### Finding the share of Sb replaced by As that gives Al3GaSb4 (Pm) the transverse speed of sound we want

We want to find the share of Sb replaced by As at which Al3GaSb4 (Pm) has a transverse speed of sound of 2.69 km/s, give or take 0.03 km/s. To get there, we run r2SCAN in VASP. The runs are limited to 0, 25, 50, 75 and 100 %, with nothing in between.

The first run, at 100 %, gives 3.30 km/s. Too high on the first try, and that was at the end of the range, so there is nothing further in that direction. We go to 50 %, which comes out at 2.93 km/s. A straight line through the last two runs hits the target at about 18 %. The nearest setting we can use is 25 %, which gives 2.80 km/s. If you draw a straight line through the last two points, it reaches the target near 4 %. So we go to 0 %, the closest available, and get 2.68 km/s. This is close enough to 2.69 km/s, within the tolerance, so the search is done after four runs.